### Debye temperature across crystals that contain gallium: finding a match to the target

Out of 12 crystals that contain gallium, which one has a Debye temperature of 295.48 K within 10.00 K? Candidates are calculated one at a time with PBEsol in SIESTA 5.4.2 to answer this.

The candidates and their volumes per atom, as obtained in earlier calculations, are as follows:

| candidate | structure | volume per atom (Å³) |
|---|---|---|
| GaBiO3 | P6_3/mmc | 13.76 |
| Ga2SiS | I-42d | 21.74 |
| AlGaIn2O6 | P-6m2 | 11.38 |
| Ga4SiGeSe2 | I-4 | 23.84 |
| GaInAs2 | P3m1 | 25.97 |
| NaGaS2 | I4/mcm | 19.54 |
| GaSb | zinc blende | 29.06 |
| GaRu3 | Cu3Au type | 13.68 |
| GaInO3 | P6_3/mmc | 11.78 |
| LiGaSe2 | I-42d | 23.41 |
| GaInSbP | Pmm2 | 27.34 |
| GaN | wurtzite | 11.51 |

Among crystals that contain gallium, earlier results indicate that a larger volume per atom usually goes with a lower Debye temperature. That trend is used to guide the search.

The search begins with LiGaSe2, for which the Debye temperature is 234.34 K.

The value falls short, so the next choice is NaGaS2, whose volume per atom of 19.54 Å³ is smaller. Its result is 300.57 K.

This crystal fits the requirement, so no further candidates need to be checked.